### Screening crystals of space group P4mm for a chosen mean nearest-neighbour distance

Which of these 11 crystals of space group P4mm has a mean nearest-neighbour distance of 2.167 Å, within 0.020 Å? We calculate the mean nearest-neighbour distance one candidate at a time with PBE in VASP. The mean atomic mass of each candidate is already known and listed here.

```
candidate   mean atomic mass (u)
Ga2InAsP2                  65.19
PtRhRu2                   125.03
ScVSi2S2                   36.03
Ti2HgN2                    64.87
BaHfFe2Si2                 80.61
KTaBi2O6                   73.40
LaGdPd2Sb4                124.50
ZrRuPb2O6                  70.27
ZrGeO3                     42.37
ZrHfCu2Si4                 63.64
Zr2VMoN4                   48.17
```

Earlier results for crystals of space group P4mm show that those with a higher mean atomic mass mostly have a larger mean nearest-neighbour distance. We use this to choose the next candidate. The first candidate is LaGdPd2Sb4, and its mean nearest-neighbour distance comes out as 2.980 Å. Too high. We move to a lower mean atomic mass and take ZrGeO3, with 42.37 u, which gives 2.062 Å. Fit a straight line to the last two results and the target falls at a mean atomic mass of roughly 51.76 u. We take Zr2VMoN4, with 48.17 u, and get 2.125 Å. The result falls short, so we pick ZrHfCu2Si4, whose mean atomic mass is higher at 63.64 u. We get 2.551 Å. Look at the interval first. The rule and the results put the wanted mean atomic mass between 48.17 u and 63.64 u. Then look at what is still untried: none of it lands in that interval. That leaves Zr2VMoN4 as the closest result, at 2.125 Å, after four runs.